The question is at which share of Sb replaced by As the shear modulus of GaSb (zinc blende) comes to 32.89 GPa to within 0.60 GPa. It is answered by calculations with PBEsol in VASP. The protocol allows calculations at 0, 25, 50, 75 and 100 % and at no intermediate or further settings.

Run 1, at 100 %, gives 42.90 GPa.

The first run used an end setting of the range and its result was too high, so only settings on one side remain. The next is 75 %, which gives 38.49 GPa.

The last two runs, joined by a straight line, place the target at about 43 %. At 50 %, the nearest setting available, the result is 35.20 GPa.

Estimate (straight line through the last two runs): about 32 %. Next run at 25 %, nearest available. Result: 32.77 GPa.

With this result inside the tolerance, the search is concluded.